**Finding the pressure that gives ZrNb5N6 (Cmmm) the wanted density**

To find at which pressure the density of ZrNb5N6 (Cmmm) comes to 8.352 g/cm³, within 0.020 g/cm³, we ran calculations with PET-MAD-S 1.6 in UPET 0.3.1. Runs are possible at 0, 3, 6, 9 and 12 GPa and at no other setting.

Starting at 0 GPa, the calculation gives 7.973 g/cm³.

With the result too low, the choice of the next setting follows from the fact that pressure raises the density. Running 6 GPa gives 8.166 g/cm³.

A straight line through the last two runs reaches the target at about 11.8 GPa. The nearest available setting is 12 GPa, which gives 8.345 g/cm³.

The value falls within the tolerance of the target, which completes the search in three runs.

The runs discussed so far are summarized below, in the sequence in which they were performed.

| pressure (GPa) | density (g/cm³) |
|---|---|
| 0 | 7.973 |
| 6 | 8.166 |
| 12 | 8.345 |